**Adjusting biaxial strain in the (001) plane to reach a target strain normal to the plane for ZrN (rock salt)**

To identify the biaxial strain in the (001) plane giving a strain normal to the plane of -0.796 % (tolerance 0.100 %) for ZrN (rock salt), we performed SCAN calculations in VASP 6.6.1 at several settings. Runs are available at -3, -1.5, +1.5 and +3 % and at no other settings.

The initial setting of -1.5 % results in 0.543 %.

The value obtained so far is too high. Since a crystal that is stretched in a plane usually gets thinner across it, the next run was made at +1.5 %, which gives -0.733 %. As this falls within the tolerance, the search stops, having taken two runs in total.